Target: mean nearest-neighbour distance of 2.47 Å ± 0.03 Å among 11 crystals that contain europium. Candidates are calculated one by one with PBE in VASP.

The mean atomic mass is already known for every candidate:

<table>
<tr><th>candidate</th><th>mean atomic mass (u)</th></tr>
<tr><td>EuGa2Se2S2 (Pm)</td><td>73</td></tr>
<tr><td>EuAgAs (P6_3/mmc)</td><td>112</td></tr>
<tr><td>SrEuTeSe (R3m)</td><td>112</td></tr>
<tr><td>EuPd2AsP (P4mm)</td><td>94</td></tr>
<tr><td>EuCu (CsCl type)</td><td>108</td></tr>
<tr><td>EuTlSeS (R3m)</td><td>117</td></tr>
<tr><td>EuS (rock salt)</td><td>92</td></tr>
<tr><td>BaEuAl8 (Cmmm)</td><td>51</td></tr>
<tr><td>CaEuMn4P4 (P2/m)</td><td>54</td></tr>
<tr><td>Eu2CuO4 (I4/mmm)</td><td>62</td></tr>
<tr><td>EuZnTe2 (R-3m)</td><td>118</td></tr>
</table>

For crystals that contain europium, earlier results link mean atomic mass and mean nearest-neighbour distance: where the mean atomic mass is higher, the mean nearest-neighbour distance is mostly larger as well. This sets the order of the search.

First candidate: SrEuTeSe, mean nearest-neighbour distance 3.16 Å.

Too high, so a crystal with a lower mean atomic mass is next: CaEuMn4P4 (mean atomic mass 54 u). It gives 2.40 Å.

A straight line through the last two results puts the target at a mean atomic mass of about 59 u. Nearest remaining: Eu2CuO4 (62 u), which gives 2.16 Å.

Eu2CuO4 went the wrong way despite its mean atomic mass, so the mean atomic mass alone does not decide. Continuing. To bring the value up, EuS is chosen for its higher mean atomic mass (92 u). Result: 2.92 Å.

A linear estimate puts the target at a mean atomic mass of about 74 u. EuGa2Se2S2 comes nearest with 73 u and yields 2.47 Å.

That is within the tolerance around the target of 2.47 Å, so this crystal is the answer. The search took five runs.